The task is to bring the volume per atom of InBSbP (R3m) to 20.929 Å³, within 0.080 Å³, by changing the biaxial strain in the (0001) plane. Each run is a PBEsol calculation in GPAW. We can only run the calculation at -1.5, 0, +1.5 and +3 %. No other settings are available.

We start at 0 %. The result is 21.398 Å³. From physics we know that stretching a crystal usually gives it more volume. The current value is too high, so we move to -1.5 %. The result is 20.887 Å³. This meets the target. The search is over after two runs. Between the runs, the exact value 20.929 Å³ lies at about -1.38 %.